Calculations with PET-OMAD-S in UPET were used to find the share of As replaced by P at which the lattice parameter a of InAs (zinc blende) came to 5.94 Å, to within 0.01 Å. Runs were available for 0, 25, 50, 75 and 100 %, and only for these.

The search began at 50 %, which gave 5.98 Å. A second run was made at 25 %, because the value was too high and one run did not show the direction. This run gave 6.04 Å. Taking a straight line through the previous two runs, the target lay at about 67 %. 75 % was the nearest setting available and gave 5.93 Å. The result lay within the tolerance of the target, so no further runs were made.

The runs described above are listed below in the order in which they were carried out.

| share replaced (%) | a (Å) |
|---|---|
| 50 | 5.98 |
| 25 | 6.04 |
| 75 | 5.93 |